### Determination of the biaxial strain in the (0001) plane at which Co2Cu (P-3m1) attains a target in-plane stress

The aim was to find the biaxial strain in the (0001) plane for which the in-plane stress of Co2Cu (P-3m1) equals -10.9 GPa to within 0.9 GPa. To this end, PBEsol calculations were run with VASP 6.6.1. Calculations can be performed only at the following settings: -2, -1, +1 and +2 %.

At +1 %, a value of 4.3 GPa was obtained in the first run. So far the result is too high. It is known that more stretching needs more tensile stress. Accordingly, -2 % is chosen as the next setting, and -10.4 GPa is obtained. This lies within the tolerance, and the search is ended.